### Screening crystals of space group R-3m that contain oxygen for a given longitudinal speed of sound

Using UPET 0.3.1 with PET-OMAD-S, we calculate the longitudinal speed of sound of one candidate at a time until one of the 10 crystals of space group R-3m that contain oxygen comes within 0.10 km/s of 7.00 km/s. The mean atomic mass of all candidates is known beforehand and is given in the table.

```
candidate,mean atomic mass (u)
Co4CuPt3O8,63.28
BaHgO2,92.48
GaIn3Cd2O8,54.79
Mg3ZnSi2O8,23.03
CaMgO2,24.10
AlCuO2,30.63
Mg3ZnGe2O8,29.40
NaLaO2,48.47
Mg3ZnSn2O8,35.98
GaInO2,54.14
```

The search is guided by a trend seen in earlier results for crystals of space group R-3m that contain oxygen, where a higher mean atomic mass mostly goes with a lower longitudinal speed of sound. We begin with GaInO2, which gives 5.76 km/s. Too low. We therefore choose Mg3ZnSn2O8, with a lower mean atomic mass of 35.98 u, and obtain 7.03 km/s. This crystal meets the target of 7.00 km/s within the tolerance, so it is the one we were looking for. The search took two runs.